Finding the strain along [010] under uniaxial stress that gives PdPtGe2 (P2_1/m) a chosen mean nearest-neighbour distance

Calculations with PET-OMat-S in UPET are used to find the strain along [010] under uniaxial stress at which the mean nearest-neighbour distance of PdPtGe2 (P2_1/m) comes to 2.5104 Å, within 0.0003 Å. Runs are possible at -3, -1.5, 0, +1.5 and +3 %, and not at any setting in between.

At -1.5 %, the first run yields 2.5148 Å.

The value is above the target, and a single run does not show which way to go. A second run at 0 % gives 2.5118 Å.

The last step went the right way but not far enough, so the next run is at +1.5 %, further on. It gives 2.5102 Å.

The target, 2.5104 Å, is reached within the tolerance, so the search ends.